We look for a crystal among 10 crystals of three elements whose elastic constant C11 is 160.77 GPa, within 10.00 GPa. The elastic constant C11 is calculated with PET-MAD-S 1.6, using UPET, for one candidate after the other.

For each candidate we already have the volume per atom from previous calculations:

| candidate | structure | volume per atom (Å³) |
|---|---|---|
| AlGa3Bi4 | P-43m | 32.218 |
| InAu3Pd4 | P-3m1 | 19.392 |
| WMoN2 | P6_3/mmc | 10.083 |
| Li4BrN | R-3m | 13.742 |
| Al3P2N | P3m1 | 16.887 |
| Al2BAs3 | P3m1 | 19.863 |
| YIn2N3 | P-3m1 | 13.173 |
| Si6SnC9 | P3m1 | 10.638 |
| InAuSe2 | P3m1 | 28.083 |
| Ag3SCl | R3 | 21.899 |

For crystals of three elements, a larger volume per atom has mostly gone together with a lower elastic constant C11 in earlier results, and this helps us decide which candidate to try. We begin with YIn2N3. Its elastic constant C11 comes out as 322.32 GPa. Too high. The next choice is Ag3SCl, with a larger volume per atom of 21.899 Å³, and it yields 53.88 GPa. From a linear estimate, a volume per atom of about 18.424 Å³ should hit the target. Of the remaining crystals, InAu3Pd4 is closest at 19.392 Å³, and its result is 96.44 GPa. The linear estimate from the last two results is a volume per atom of about 15.603 Å³. The closest remaining candidate is Al3P2N, with 16.887 Å³, and it yields 157.32 GPa. This crystal is the one we were looking for, so the search ends after four runs.